Which of 13 films that contain lead has an ionisation energy of 6.7 eV, within 0.1 eV? To find out, the ionisation energy is calculated for one candidate at a time with PBEsol in Quantum ESPRESSO 7.5. Before the search begins, it helps to recall the band gap of each candidate, which earlier calculations have already provided. These values are given in the following table.

| candidate | crystal structure | film | band gap (eV) |
|---|---|---|---|
| CaPbTe2(11-20) | – | 9 Å, Te at the surface | 1.39 |
| Pb2O3(010) | Cmcm | 22.2 Å | 1.07 |
| CaPbS2(11-20) | R-3m | 4.1 Å | 2.64 |
| Pb5TeSe4(11-20) | R-3m | 4.4 Å | 1.43 |
| CsPbBr3(100) | I4/mcm | 8.1 Å | 2.56 |
| Pb5Te2Se2S(010) | R3m | 8.8 Å | 0.98 |
| Cd2SnPb2S5(11-20) | R3m | 4.0 Å | 1.90 |
| YVPb2O6(010) | Amm2 | 6.2 Å | 2.29 |
| K2Ge2Pb2O7(10-10) | P-3 | 10.0 Å | 2.48 |
| PbBrF(100) | P4/nmm | 10.4 Å | 2.78 |
| Pb5TeS4(110) | I4/m | 6.7 Å | 0.78 |
| SnPb4Se3S2(11-20) | R-3m | 4.2 Å | 1.38 |
| CaPbF4(010) | P2_1/m | 7.5 Å | 4.71 |

For films that contain lead, earlier results suggest that the band gap and the ionisation energy tend to rise together: a larger band gap mostly comes with a higher ionisation energy. This guides the choice of candidates.

The first candidate is CaPbTe2(11-20), and its ionisation energy comes out as 4.7 eV.

Being below the target, the result points toward a larger band gap, so we calculate CaPbF4(010) (4.71 eV) and find 6.7 eV.

With that, the search is over, since this crystal matches the target within the tolerance after two runs.